**Finding a crystal with a target band gap among crystals of four elements**

This section describes a search among 10 crystals of four elements for a band gap of 0.76 eV, within a tolerance of 0.10 eV. Each candidate was calculated in turn with PW91 as implemented in VASP.

Earlier calculations give the mean nearest-neighbour distance of every candidate. These values are collected in the table below.

\begin{tabular}{lr}
\hline
candidate & mean nearest-neighbour distance (Å) \\
\hline
GaAuSeS (I2\_12\_12\_1) & 2.4123 \\
YAlAsP (Pmm2) & 2.5245 \\
Ca2TiSiO6 (Fm-3m) & 1.9779 \\
KHf2BiO6 (Amm2) & 2.1463 \\
Ca2ScNbO6 (P4/mmm) & 2.1290 \\
Ba2ScNbO6 (P4/mmm) & 2.1994 \\
LaAgSO (P3m1) & 2.4225 \\
ZrHfTi2N4 (Cmmm) & 2.2057 \\
Ga4Sb2AsP (Cm) & 2.4975 \\
Sr2ScNbO6 (P4/mmm) & 2.1587 \\
\hline
\end{tabular}

For crystals of four elements, earlier results indicate that the band gap is mostly smaller where the mean nearest-neighbour distance is larger. The choice of candidates follows this trend. We started with GaAuSeS, which gives 0.00 eV. Too low a value calls for a smaller mean nearest-neighbour distance. The next candidate is ZrHfTi2N4, at 2.2057 Å, and it gives 0.00 eV. The result falls short of the target, which points to a crystal with a smaller mean nearest-neighbour distance. For Ca2ScNbO6, with 2.1290 Å, the value is 1.36 eV. The linear estimate based on the last two results is a mean nearest-neighbour distance of about 2.1628 Å. We therefore calculated Sr2ScNbO6, whose mean nearest-neighbour distance of 2.1587 Å is the closest among those left, and obtained 0.71 eV. The search is complete: this is the crystal being looked for.